A search among crystals of space group P3m1 that contain sulfur for a given c-axis lattice thermal conductivity at 300 K

The question here is which of 10 crystals of space group P3m1 that contain sulfur has a c-axis lattice thermal conductivity at 300 K of 1.4 W/(m K), within 0.3 W/(m K), where the c-axis lattice thermal conductivity at 300 K is calculated with PET-MAD-S 1.6 in UPET 0.3.1 one candidate at a time. The table below collects the transverse speed of sound for every candidate, taken from earlier calculations.

```
candidate    transverse speed of sound (km/s)
CdHgS2                                   1.50
Zn3Hg3Se2S4                              1.78
Cd4Te2SeS                                1.64
ZnBeS2                                   3.66
Cd6SeS5                                  1.74
Zn3Cd3Se2S4                              2.10
Zn4Te2SeS                                2.29
Mg3Zn3Se2S4                              2.64
ZnHgS2                                   1.83
BeHgS2                                   2.25
```

The choice is guided by a pattern seen in earlier results for crystals of space group P3m1 that contain sulfur: a higher transverse speed of sound mostly comes with a higher c-axis lattice thermal conductivity at 300 K.

Starting with Mg3Zn3Se2S4, the c-axis lattice thermal conductivity at 300 K is 7.8 W/(m K). Because the result is too high, we choose Zn3Cd3Se2S4 next, whose transverse speed of sound of 2.10 km/s is lower. Its value is 6.0 W/(m K). That is too high, so a crystal with a lower transverse speed of sound is next: Cd4Te2SeS, whose transverse speed of sound is 1.64 km/s. It gives 2.7 W/(m K). The target lies below this value. The next crystal should have a lower transverse speed of sound, and CdHgS2, at 1.50 km/s, is chosen. Its result is 1.2 W/(m K). This crystal therefore fulfils the search, which ends after four runs.